At which pressure does the density of SrTiNbSnO6 (F-43m) come to 5.88 g/cm³ within 0.01 g/cm³? This was determined from a series of PBE calculations performed with VASP. Runs are available at 0, 2.5, 5 and 7.5 GPa and at no other settings.

We began at 0 GPa, which yields 5.72 g/cm³. Because pressure raises the density, a result that is too low points towards 2.5 GPa. The calculation at that setting gives 5.81 g/cm³.

A straight line through the last two runs reaches the target at about 4.4 GPa. The nearest available setting is 5 GPa, which gives 5.88 g/cm³. The search therefore ends at 5 GPa, with 5.88 g/cm³, after three runs.